### A crystal with the wanted electron affinity among sheets that contain sulfur

Goal: find which of 12 sheets that contain sulfur has an electron affinity of 5.355 eV, within 0.070 eV. We calculate the electron affinity one candidate at a time with r2SCAN+rVV10 in VASP. Before these calculations, another method, PBE+D3(BJ), relaxes the crystal structures.

Below, the table gives each candidate with its band gap from earlier calculations.

| candidate | form | band gap (eV) |
|---|---|---|
| Hf2SnS6 | 2 layers | 1.3 |
| ZrSnS4 | single layer | 0.6 |
| As2S3 | 2 layers | 2.0 |
| GeSnS4 | 2 layers | 1.1 |
| Sb4Te3S3 | 2 layers | 0.4 |
| Al2SeS | 2 layers | 2.0 |
| HfS2 | single layer | 1.5 |
| TiSn2S6 | single layer | 0.9 |
| SnS2 | single layer | 1.9 |
| HfTiSe2S2 | single layer | 0.2 |
| MoS2 | single layer | 1.9 |
| Sb2S2IBr | 2 layers | 1.9 |

Earlier results for sheets that contain sulfur show that those with a larger band gap mostly have a smaller electron affinity. This guides the choice of candidates. First candidate: As2S3. Its electron affinity comes out at 3.975 eV. Since the value is too low, we try TiSn2S6, which has a smaller band gap (0.9 eV). Result: 5.830 eV. The linear estimate from the last two results points to a band gap near 1.2 eV. The closest remaining candidate is GeSnS4, at 1.1 eV. Result: 5.650 eV. From the last two results, a straight line places the target at a band gap of about 1.4 eV. Hf2SnS6, with 1.3 eV, lies closest and yields 5.531 eV. A straight line through the last two results puts the target at a band gap of about 1.6 eV. Of the candidates left, HfS2 comes nearest (1.5 eV) and gives 5.127 eV. The search ends with no match after five runs. Judging by the results and the guiding rule, the wanted band gap lies between 1.3 eV and 1.5 eV, but the untried candidates offer nothing there. The best result remains 5.531 eV for Hf2SnS6.